For AlB2PN2 (Cm), the density depends on the biaxial strain in the (001) plane. We look for the setting that gives 2.693 g/cm³, within 0.004 g/cm³, using r2SCAN+D3(BJ) in VASP. Not every setting can be computed. The runs are limited to -1, -0.5, 0, +0.5 and +1 %.

Our first run is at 0 %. It yields 2.650 g/cm³. Here the result is too low. Since stretching a crystal usually lowers its density, we can tell where to look rather than guess. The next run uses -1 %, and it yields 2.693 g/cm³. We are now within the tolerance, and the search is complete.